The question here is which of 12 crystals that contain phosphorus has an estimated Vickers hardness of 9.4 GPa, within 0.3 GPa. The estimated Vickers hardness is calculated one candidate at a time with PET-MAD-S 1.6 in UPET. Earlier calculations provide the bulk modulus for every candidate, as summarised below.

| candidate | bulk modulus (GPa) |
|---|---|
| Al2BSbP2 (P3m1) | 84 |
| Ga5AsPN3 (Cm) | 122 |
| Al2In4PN5 (P3m1) | 133 |
| Al2GaAs2P (P1) | 70 |
| Ga3In2Sb4P (R3m) | 47 |
| B8PN7 (Cm) | 327 |
| AlGa5As3P3 (Pm) | 71 |
| Al4As3P (Pmm2) | 70 |
| Al3AsP2 (P3m1) | 75 |
| Ga4As3P (Pmm2) | 66 |
| GaIn4Sb2P3 (R3m) | 54 |
| Al2GaP3 (I-4m2) | 80 |

Earlier results for crystals that contain phosphorus show that those with a higher bulk modulus mostly have a higher estimated Vickers hardness. This guides the choice of the next candidate.

For Al4As3P, the first crystal calculated, the result is 6.3 GPa.

To bring the value up, we go to a higher bulk modulus. The candidate Al2BSbP2, at 84 GPa, gives 7.9 GPa.

Since the value is too low, the next candidate is Ga5AsPN3, with a higher bulk modulus of 122 GPa. Its result is 10.3 GPa.

Taken together, the results and the search rule indicate that the wanted crystal should have a bulk modulus in the range from 84 GPa to 122 GPa. None of the untried candidates has a bulk modulus in this range, so the search stops here. Of all crystals computed, Ga5AsPN3 came closest, with 10.3 GPa.